For LaTaSiGeO8 (I-4m2), the biaxial strain in the (100) plane is sought at which the band gap equals 3.243 eV within a tolerance of 0.010 eV. The calculations are done with SCAN in VASP 6.6.1. The crystal structures had been relaxed with PBEsol before these calculations. Calculations can be carried out only at the following settings: -1.5, -0.75, 0, +0.75 and +1.5 %.

The initial calculation at 0 % yields 3.500 eV. This value is too high. Since a single run does not show in which direction to move, a second run is made at -0.75 %. It gives 3.520 eV. The last step went in the wrong direction, so the next run is made on the other side, at +0.75 %. It gives 3.376 eV. Taking the last two runs and assuming a straight line, the target is expected near +2.14 %. The nearest possible setting is +1.5 %, and it gives 3.248 eV. This lies within the tolerance of the target value, and no further runs are needed.

The runs described above are listed in the table below, in the order in which they were carried out.

| strain (%) | band gap (eV) |
|---|---|
| 0 | 3.500 |
| -0.75 | 3.520 |
| 0.75 | 3.376 |
| 1.5 | 3.248 |